The task is to find, among 11 crystals that contain sulfur, a crystal whose band gap is 1.88 eV within 0.10 eV. We use HSE06+D3(BJ) in VASP and calculate one candidate after the other. The crystal structures had been relaxed with PBEsol before these calculations.

We already know the mean atomic mass of all candidates. They are listed below.

```
candidate   structure  mean atomic mass (u)
SrS         rock salt                  59.8
Zn5HgS6          P3m1                  60.0
Zn5SnS6          P3m1                  53.2
ZnHgSeS          P3m1                  94.3
Li8Se3S         Pm-3m                  27.0
Ca8Bi4SO         Cmmm                  86.0
BaAgSF         P4/nmm                  74.1
ZnBeS2          P-4m2                  34.6
Bi2SO2         I4/mmm                  96.4
Li4SeS         P4/mmm                  23.1
ZnCd4Se2S3       Imm2                  76.9
```

Among crystals that contain sulfur, earlier results show the band gap mostly falling as the mean atomic mass rises: a higher mean atomic mass usually means a smaller band gap. This guides the search. We start with Bi2SO2. Its band gap is 1.51 eV. The result is below the target. We therefore pick a crystal with a lower mean atomic mass, Ca8Bi4SO (86.0 u), and get 1.43 eV. This goes against the rule of thumb: Ca8Bi4SO takes us further from the target. Clearly the mean atomic mass is not the only factor, and the search goes on. Since we are below the target, we move to a lower mean atomic mass and try ZnCd4Se2S3, with a mean atomic mass of 76.9 u. This gives 1.82 eV. That is close enough to the target of 1.88 eV, so the search ends with this crystal after three runs.